For GaIn2AsN2 (P3m1), the task is to tune the strain along [0001] under uniaxial stress until the uniaxial stress is -2.7 GPa, within 0.2 GPa. Each setting is calculated with PET-OMAD-S in UPET. The available settings are -2, -1, +1 and +2 %, and any answer must come from this list.

A first run at +2 % yields 2.4 GPa. Our current value was too high. Physics helps here: more stretching needs more tensile stress. That fixes the side of the next setting, -1 %, and the run there gave -1.3 GPa. Taking a straight line through the last two runs, we expect the target near -2.1 %. The run at -2 %, the nearest setting available, gives -2.6 GPa. The value is within the tolerance, and we stopped the search at this point, after three runs in total.